We sought the share of Na replaced by Rb at which the transverse speed of sound of NaBr (rock salt) reaches 1.74 km/s, within 0.03 km/s, using PBEsol calculations in VASP. Only the settings 0, 25, 50, 75 and 100 % are accessible in the present set of runs.

At 50 %, the initial calculation yields 1.60 km/s. This is too low. Since one run does not show which direction to take, a second run was made at 25 %, giving 1.75 km/s. This lies within the tolerance, and the search for 1.74 km/s ended after two runs.